Calculations with PBE in Quantum ESPRESSO determine at which biaxial strain in the (100) plane the band gap of Si3Ge3N8 (Pm) comes to 2.80 eV within 0.03 eV. The available settings are limited to -2.4, -1.2, 0, +1.2 and +2.4 %.

Our starting point is -2.4 %, with a result of 3.15 eV. The result at the extreme setting exceeds the target, which leaves settings on a single side. Of these, -1.2 % is the next to run, and it returns 3.09 eV. The direction is right but the step too small, so the next run uses +1.2 % and gives 2.81 eV. This satisfies the tolerance, and the search concludes.